The task is to find the share of Ag replaced by Cu at which ZrTiAg (P4/nmm) has a density of 6.96 g/cm³, within 0.03 g/cm³. The runs use r2SCAN in the unnamed code. Only the following settings are available: 0, 25, 50, 75 and 100 %.

Start at 75 %. Result: 6.64 g/cm³. A second run is needed to find the direction, since the value is too low. At 100 % it gives 6.47 g/cm³.

From the last two runs, a straight line puts the target at about 28 %. At 25 % the value is 6.98 g/cm³. The result is close enough to the target 6.96 g/cm³. No further run is needed.